## Screening crystals that contain nitrogen for a given formation energy

The aim is to find, among 10 crystals that contain nitrogen, one with a formation energy of -0.9192 eV/atom, to within 0.0500 eV/atom. Candidates are calculated one after another with rev-vdW-DF2, using VASP 6.6.1. The table below collects the volume per atom for every candidate, as found in earlier calculations.

```
candidate,volume per atom (Å³)
SiPbN2 (P-6m2),16.4
B3AsN2 (R32),13.3
InAuIN (R3m),21.6
Al2B4As3N3 (Amm2),15.1
Al3B5N8 (C2),8.8
ScInN2 (R-3m),12.1
BSbN2 (Cmm2),12.7
Al2B4P3N3 (P3m1),12.1
GaB3Sb2N2 (R3m),13.9
CuBiNF (P3m1),17.0
```

For crystals that contain nitrogen, earlier results suggest that volume per atom and formation energy rise together: a larger volume per atom usually means a higher formation energy. This is how the candidates are chosen.

For B3AsN2, the first candidate, the result is -0.5365 eV/atom.

Too high, so a smaller volume per atom is wanted next. ScInN2, with 12.1 Å³, gives -0.9495 eV/atom.

Since this lies within the tolerance, the search ends with this crystal.